Finding the biaxial strain in the (001) plane that gives GeSn2C (I2_12_12_1) a target density

The target here is a density of 6.280 g/cm³ for GeSn2C (I2_12_12_1), accepted within 0.006 g/cm³. Runs at different values of the biaxial strain in the (001) plane are calculated with PBEsol in GPAW until one meets it. Calculations are possible at 0, +1.2, +2.4 and +3.6 %. Settings in between these values are not covered.

The search starts at 0 %, where the result is 6.382 g/cm³. Because stretching a crystal usually lowers its density, and the value so far is too high, the workflow moves to +1.2 %. This run gives 6.327 g/cm³. A linear estimate from the last two results places the target near +2.2 %. The next run is therefore at +2.4 %, the closest setting available, and it gives 6.284 g/cm³. This value matches 6.280 g/cm³ within the tolerance, which ends the search.